Here we're looking for the biaxial strain in the (0001) plane that gives Mo2Se3S (P-6m2) a strain normal to the plane of 0.571 %, within 0.060 %. The calculations are done with PBE+D3(BJ) in VASP. The runs are limited to -1.5, -0.75, +0.75 and +1.5 %, with nothing in between.

At +1.5 %, the result is -0.579 %.

The value so far is too low, and we know that a crystal that is stretched in a plane usually gets thinner across it. That points us to -0.75 %, which gives 0.288 %.

From a straight line through the last two runs, the target should be around -1.48 %. We run at -1.5 %, the nearest available setting, and get 0.585 %.

That lands inside the tolerance around the target of 0.571 %, so we stop.

Putting all of those runs in one place, in order, gives the following table.

\begin{tabular}{lr}
\hline
strain (\%) & normal strain (\%) \\
\hline
1.5 & -0.579 \\
-0.75 & 0.288 \\
-1.5 & 0.585 \\
\hline
\end{tabular}